# Selecting among crystals with the cubic perovskite structure by their minimum direct gap

Which of 10 crystals with the cubic perovskite structure has a minimum direct gap of 2.051 eV, within 0.200 eV? The minimum direct gap was calculated for one candidate at a time with WC in Elk. The crystal structures used here had previously been relaxed with PBE.

Each candidate is listed below together with its known mean atomic mass.

| candidate | mean atomic mass (u) |
|---|---|
| KMgF3 | 24 |
| KZnF3 | 32 |
| BaZrO3 | 55 |
| KCaF3 | 27 |
| YAlO3 | 33 |
| PbTiO3 | 61 |
| CsPbBr3 | 116 |
| HfPbO3 | 87 |
| KCdF3 | 42 |
| CsPbF3 | 79 |

In earlier results for crystals with the cubic perovskite structure, crystals with a higher mean atomic mass have mostly shown a smaller minimum direct gap. This observation is used to choose among the candidates.

The first candidate is YAlO3, whose minimum direct gap comes out as 3.399 eV.

The next candidate is BaZrO3, selected for its higher mean atomic mass of 55 u, since the previous value was too high. Its result is 3.331 eV.

As the result exceeds the target, the search moves to a higher mean atomic mass. The next candidate, CsPbF3 (79 u), yields 2.881 eV.

The value lies above the target. HfPbO3, whose mean atomic mass is higher at 87 u, is therefore calculated next and gives 2.367 eV.

To lower the result, a candidate with a higher mean atomic mass is needed. CsPbBr3, at 116 u, gives 1.676 eV.

No untried candidate has a mean atomic mass in the range from 87 u to 116 u, which is where the results so far and the guiding rule place the wanted crystal. The search therefore stops here. The nearest value obtained was 2.367 eV, for HfPbO3.